Target: a Debye temperature of 443 K within 6 K, among 10 crystals of space group C2/m. Each candidate is calculated in turn with MACE-MPA-0 in MACE. For each candidate, the mean nearest-neighbour distance from earlier calculations is as follows.

```
candidate  mean nearest-neighbour distance (Å)
NbAs2                                   2.6120
Sr2LaTaN4                               2.3110
Mg4ZnSe5                                2.7230
Sc4GeO8                                 1.9876
HfTi3Se8                                2.5425
Co3Cu                                   2.4859
NiCu6                                   2.5376
ScGaCu2O4                               1.9072
Cu5Pt                                   2.6040
Ba4TaGaO8                               2.2246
```

Earlier results for crystals of space group C2/m show that a larger mean nearest-neighbour distance mostly goes with a lower Debye temperature. This guides the choice among the candidates.

1. Ba4TaGaO8 comes first and gives 352 K.
2. Since the value is too low, the search moves to a smaller mean nearest-neighbour distance: ScGaCu2O4 (1.9072 Å), giving 446 K.

The value falls inside the tolerance, so the search stops with this crystal.